# Tuning the volume per atom of GeSn (P-6m2) by biaxial strain in the (11-20) plane

I sought the biaxial strain in the (11-20) plane at which the volume per atom of GeSn (P-6m2) comes to 29.2 Å³ with a tolerance of 0.1 Å³, running GFN1-xTB calculations in tblite at several settings. The available data are limited to the settings 0, +1, +2 and +3 %.

The run at 0 %, with which I began, gives 28.3 Å³. The value so far is too low. Since stretching a crystal usually gives it more volume, I move to +1 %, which gives 28.6 Å³. The straight line through the previous two results meets the target near +3.0 %. I chose +3 % as the closest setting and obtained 29.2 Å³. This meets the target of 29.2 Å³ within the tolerance, which concludes the search.

For reference, I collect every run from this section in the following table, in the order in which they were carried out.

| strain (%) | volume per atom (Å³) |
|---|---|
| 0 | 28.3 |
| 1 | 28.6 |
| 3 | 29.2 |